### Co3Ni4Cu3 (P3m1): density as controlled by biaxial strain in the (0001) plane

Target: a density of 9.45 g/cm³ ± 0.02 g/cm³ for Co3Ni4Cu3 (P3m1). The setting varied is biaxial strain in the (0001) plane, and each run is a PET-OMat-S calculation in UPET. The available settings are limited to -3, -2, -1 and 0 %.

Run 1 is at 0 % and gives 9.03 g/cm³. The value so far is too low. Since stretching a crystal usually lowers its density, the next run used -1 %, which gave 9.16 g/cm³. Drawing a straight line through the last two results puts the target near -3.2 %. At -3 %, the nearest setting available, the value is 9.44 g/cm³. That lies close enough to 9.45 g/cm³, and the search stops after three runs.